The search ran over 11 crystals that contain platinum, looking for a density of 16.54 g/cm³ within 0.30 g/cm³. Candidates were calculated one after another with PBEsol in SIESTA 5.4.2. This was the mean atomic mass we already knew for each candidate:

```
candidate   structure  mean atomic mass (u)
Mn3Ni2Pt         Pmma                    80
Co3Cu3Pt2        P4mm                    95
Pt6SiGe2          P-6                   149
ZnPt6Sn        P4/mmm                   169
Pt8Si7Ge           Cm                   114
Al4Ni3Pt           R3                    60
CuPt3            Cmmm                   162
Pt4SiGe        Pmn2_1                   147
NiAg2PtMo4       Pmm2                   107
CoPt             R-3m                   127
PdPtW6         P4/mmm                   176
```

The choice was guided by earlier results for crystals that contain platinum, where those with a higher mean atomic mass mostly also had a higher density.

The first candidate was NiAg2PtMo4, and its density came out as 11.94 g/cm³. To bring the value up, the next pick had a higher mean atomic mass. It was Pt6SiGe2, whose mean atomic mass was 149 u, and the result was 16.48 g/cm³. This was the crystal we wanted, so we stopped there.